The question is which of 11 crystals of three elements has a mean nearest-neighbour distance of 2.709 Å, within 0.040 Å. We calculate the mean nearest-neighbour distance one candidate at a time with PBEsol in VASP.

For reference, the known values of mean atomic mass are:

```
candidate  structure  mean atomic mass (u)
Zn3Pt3Sn2       Pmm2                 127.3
MnZnTe2          R3m                  93.9
ZrHf2Al         Pmm2                 118.8
CaSeO4        P6_222                  30.5
Ni2Pd4Ge3       Amm2                  84.6
Zn3Te2S       Cmc2_1                  80.6
Mn3Co3Pd          R3                  64.0
GeSn5N8         R-3m                  55.6
CoNi2Si      Heusler                  51.1
Si3Ge3N8         P-6                  29.6
Y3TlP4         Pm-3m                  74.4
```

The choice is guided by earlier results for crystals of three elements, where a higher mean atomic mass usually came with a larger mean nearest-neighbour distance.

Our first run is on Mn3Co3Pd, which gives 2.380 Å. That is too low, so we move to a crystal with a higher mean atomic mass: MnZnTe2, at 93.9 u. It gives 2.651 Å. Since the value is too low, we try ZrHf2Al, which has a higher mean atomic mass of 118.8 u. Result: 3.012 Å. Summary of where the search ended: after three runs, the results and the guiding rule point to a mean atomic mass between 93.9 u and 118.8 u. None of the candidates we have not yet tried sits in that window. For reference, the nearest value we found was 2.651 Å, for MnZnTe2.